The question here is which biaxial strain in the (001) plane brings the Fermi velocity of ScGa2Mo (Pmm2) to 3.170 ×10⁵ m/s within 0.004 ×10⁵ m/s. It is answered with PBEsol calculations in VASP. The choice is limited to -1, 0, +1 and +2 %, because runs were possible only at these settings.

Starting at 0 % gives a value of 3.146 ×10⁵ m/s. Too low so far, and with only one run the direction is not known. A second run at -1 % gives 3.091 ×10⁵ m/s. The last step led away from the target. Switching to the other side at +2 % gives 3.179 ×10⁵ m/s.

The runs at 0 % and +2 % enclose the target, so we continue at +1 % in between. This gives 3.168 ×10⁵ m/s. This is within the tolerance, so the search ended after four runs. An interpolation between the runs gives about +1.18 % as the setting for exactly 3.170 ×10⁵ m/s.